Which of 13 crystals that contain ruthenium has a net spin moment per atom of 0.51 μB within 0.05 μB? The net spin moment per atom is calculated with LAK in VASP 6.6.1, one candidate at a time. Before the calculations, each structure was relaxed with PBEsol. The table lists the density of states near the Fermi level of each candidate from previous calculations.

| candidate | DOS within 0.2 eV of the Fermi level (states/eV per atom) |
|---|---|
| NbRu2N3 (I4/mmm) | 0.38 |
| AlRuBi2O6 (R-3) | 0.41 |
| Ru6GeSn (R-3m) | 0.59 |
| IrRu (Cmmm) | 0.84 |
| CoNiPtRu (Pmmm) | 0.35 |
| BaSrRu2O6 (Imm2) | 0.23 |
| Co3Ni2Ru3 (Pmm2) | 0.92 |
| Co2NiRu (P3m1) | 0.88 |
| RuWO5 (I4mm) | 0.35 |
| Co3Ru (R-3m) | 0.69 |
| MnRu2Si (Heusler) | 0.52 |
| BaSrRuO4 (I4mm) | 0.20 |
| CoRu2Mo (P-6m2) | 0.87 |

Previous results for crystals that contain ruthenium link a higher density of states near the Fermi level mostly to a larger net spin moment per atom, and the choice is based on this.

We start with NbRu2N3, whose net spin moment per atom comes out as 0.15 μB.

Since the result is too low, we turn to a higher density of states near the Fermi level and take Ru6GeSn (0.59 states/eV per atom). It gives 0.48 μB.

The search therefore ends here, with this crystal as the one sought.